The aim of this search is to find the share of As replaced by P at which the bulk modulus of GaAs (zinc blende) reaches 78.63 GPa, within 0.50 GPa. The question is answered with MACE-MPA-0 calculations in MACE 0.3.16. The calculations are possible at the settings 0, 25, 50, 75 and 100 % and at no others.

The search begins at 100 %, where the result is 80.20 GPa.

With the first run at an extreme setting and its value too high, all remaining choices lay on one side. Of these, 50 % was taken next. Its result was 76.12 GPa.

Drawing a straight line through the last two runs places the target near 81 %. The closest setting that can be used is 75 %, and there the result is 78.96 GPa.

The value now agrees with the target of 78.63 GPa within the tolerance, and the search is complete after three runs.